**Finding the strain along [100] under uniaxial stress that gives WMoSe2S2 (Pm) a chosen density**

This section describes how I searched for the strain along [100] under uniaxial stress at which the density of WMoSe2S2 (Pm) equals 7.712 g/cm³ within 0.010 g/cm³, with calculations at the GFN1-xTB level in tblite. Only 0, +1.5, +3 and +4.5 % can be used as settings.

A first run at +1.5 % results in 7.628 g/cm³.

At this point the result was too low. It is known that stretching a crystal usually lowers its density, so the next run used 0 % and gave 7.706 g/cm³. The value is within the tolerance, so the search was complete after two runs.